Looking among 15 crystals that contain cadmium for a band gap of 2.53 eV within 0.10 eV. Band gap is calculated for one candidate at a time, with PBE0 in VASP. Before these runs, each structure was relaxed with r2SCAN. The candidates, with mean atomic mass as already known:

```
candidate      structure  mean atomic mass (u)
Mg2ZnCd2HgTe6         P1                108.75
CdTe            wurtzite                120.00
CdHg4Se5            Imm2                130.96
Cd2SiGeP4            I-4                 56.18
MnCdS2                Cm                 57.87
Cd3TeSeS            Imm2                 95.98
Zn2CdS3            I-4m2                 56.56
MnCdTe2              R3m                105.64
CdCu2SiSe4         I-42m                 72.93
CdAg2GeS4         Pmn2_1                 66.13
CdHgSeS             Pmm2                106.01
CdAg2SnS4           Ama2                 71.89
CdPbO3               R-3                 73.52
ZnCd2Hg3Te3S3         Cm                114.25
Cd2Bi2S4IBr           Cm                 97.78
```

Among crystals that contain cadmium, a higher mean atomic mass has mostly gone with a smaller band gap in earlier results. The choice follows this.

1. Run 1 is CdCu2SiSe4, with band gap at 2.15 eV.
2. The value lies below the target, and a candidate with a lower mean atomic mass is taken: MnCdS2 (57.87 u), which gives 3.35 eV.
3. Linear estimate from the last two results: mean atomic mass about 68.16 u. Closest remaining is CdAg2GeS4, at 66.13 u, giving 2.51 eV.

That meets the target. The search ends with this crystal after three runs.